## Finding a crystal with a chosen minimum direct gap among crystals that contain sulfur

Among 14 crystals that contain sulfur, we look for a minimum direct gap of 1.72 eV, within 0.09 eV. The minimum direct gap of each candidate is calculated in turn, with HSE06@PBE in GPAW 26.7.0. Before these calculations, the structures had been relaxed with PBEsol, which is not the method used for the values here.

The table below lists the mean atomic mass of each candidate, which is already known.

| candidate | mean atomic mass (u) |
|---|---|
| KS (P-62m) | 35.58 |
| Al2CS (R3m) | 24.51 |
| RbCSN (Pbcm) | 35.89 |
| AgBiS2 (R-3m) | 95.24 |
| AlPbS2F (P4/mmm) | 63.46 |
| BaMgS2 (R-3m) | 56.44 |
| Al3GaS6 (R-3) | 34.30 |
| MgZn3S4 (I-42m) | 43.59 |
| K2BaS2 (P-3m1) | 55.93 |
| Li5PS4Cl2 (Amm2) | 22.07 |
| HgPb5S6 (P-6m2) | 119.08 |
| Ag2S (Cmcm) | 82.60 |
| Zn6Cd2Se3S5 (P3m1) | 63.39 |
| Mg6Te3Se2S (Pm) | 59.89 |

For crystals that contain sulfur, earlier results give a useful rule: the mean atomic mass and the minimum direct gap mostly move in opposite directions, so a higher mean atomic mass points to a smaller minimum direct gap. We let this guide the search. We begin with KS, which gives 2.98 eV. That is too high, so we turn to a crystal with a higher mean atomic mass: AlPbS2F, with 63.46 u. It gives 1.31 eV. A straight line through the last two results puts the target at a mean atomic mass of about 56.62 u. Of the candidates left, BaMgS2 comes nearest, with 56.44 u, and it gives 3.66 eV. A linear estimate from the last two results points to a mean atomic mass near 62.24 u. The closest remaining candidate is Zn6Cd2Se3S5 (63.39 u), which gives 1.74 eV. This crystal meets the target of 1.72 eV within the tolerance, so it is the one we were looking for. The search took four runs.